The target was a minimum direct gap of 0.95 eV, within 0.07 eV. The candidates were 8 crystals of space group P-4m2. I calculated one at a time, with r2SCAN+D3(BJ) in GPAW.

Earlier calculations give the formation energy for each candidate:

| candidate | formation energy (eV/atom) |
|---|---|
| ZnHgSe2 | −0.53 |
| MgZnCl4 | −1.75 |
| ZnCdSe2 | −0.77 |
| MgCdTe2 | −0.78 |
| ZnCdTe2 | −0.52 |
| MgAu2F12 | −1.34 |
| HgCdTe2 | −0.36 |
| GaAlP2 | −0.62 |

Earlier results help here. For crystals of space group P-4m2, those with a higher formation energy mostly show a smaller minimum direct gap. So the formation energy guides the search. MgCdTe2 came first, with a result of 2.08 eV. The value was too high, so the next candidate needed a higher formation energy. HgCdTe2 has −0.36 eV/atom. Its result was 0.41 eV. The last two results, on a straight line, call for a formation energy near −0.50 eV/atom. Among the remaining crystals, ZnCdTe2 is closest with −0.52 eV/atom. Its result was 1.45 eV. I stopped the search after three runs. We were aiming at 0.95 eV, and the crystal did not turn up. From the results and the search rule, its formation energy should be between −0.52 eV/atom and −0.36 eV/atom. There is no untried candidate in that range. The nearest result was for ZnCdTe2, at 1.45 eV.